Matching a wanted transverse speed of sound within a set of crystals that contain tellurium

Using the unnamed code with PBE, we calculate the transverse speed of sound of 11 crystals that contain tellurium one at a time, until one reaches 2.5 km/s within 0.1 km/s.

For reference, we list the volume per atom of each candidate. These values come from earlier calculations.

```
candidate          volume per atom (Å³)
Mg6Te2SeS3 (P31m)                  27.1
GePb4Te2Se3 (Cm)                   31.3
CdTe (P3_221)                      32.2
Ge4Te2SeS (P2/m)                   24.2
Sn4TeSe2S5 (Cm)                    26.6
Sc2Sn2Te5 (Cm)                     32.2
Hg3TeS2 (I-4m2)                    30.0
MgMnTe2 (P-4m2)                    32.6
Cd2Hg3Te3Se2 (Cm)                  33.9
Zr4TeS3O4 (R3)                     16.6
Zn3HgTe2SeS (Cm)                   27.2
```

The choice is guided by what earlier results show for crystals that contain tellurium. Within this group, a larger volume per atom mostly comes with a lower transverse speed of sound.

The first candidate is Cd2Hg3Te3Se2, and its transverse speed of sound comes out as 1.4 km/s.

That lies below the target, so we look for a smaller volume per atom. The choice is Sn4TeSe2S5, whose volume per atom is 26.6 Å³, and the result is 2.0 km/s.

Since the value is too low, the next candidate should have a smaller volume per atom. We take Ge4Te2SeS, with 24.2 Å³, which gives 2.7 km/s.

So the search ends without a match. Taking the results so far together with the rule that guided the search, the crystal we want should have a volume per atom between 24.2 Å³ and 26.6 Å³, yet none of the candidates we have not tried falls in that range. The closest we came was Ge4Te2SeS, at 2.7 km/s.